The question is which of the 11 crystals that contain bismuth reaches an elastic constant C13 of 31.54 GPa within 3.00 GPa. Each candidate gets its own calculation with r2SCAN in VASP. Earlier calculations provide the formation energy of every candidate. The table shows them.

| candidate | structure | formation energy (eV/atom) |
|---|---|---|
| GaBiTeO6 | P312 | -1.545 |
| CsMgBi | P4/nmm | -0.630 |
| KCdBi | P4/nmm | -0.433 |
| Mg2CdBi2 | P-3m1 | -0.149 |
| Al2InBiAs2 | P3m1 | -0.279 |
| AlIn2Bi3 | P3m1 | -0.043 |
| Bi2O3 | P-3m1 | -1.222 |
| CuAgBi2O4 | P-6m2 | -0.855 |
| In2CuBiSe2 | I-4m2 | -0.325 |
| YBiO3 | P-3m1 | -2.532 |
| AlInBiP | P3m1 | -0.195 |

Among crystals that contain bismuth, those with a higher formation energy mostly have a lower elastic constant C13. Earlier results show this. The search uses it. First comes AlIn2Bi3, with an elastic constant C13 of 21.68 GPa. That is too low. The next candidate has a lower formation energy. It is Al2InBiAs2, at -0.279 eV/atom, and it gives 32.87 GPa. This crystal is the one sought. No further candidates need checking.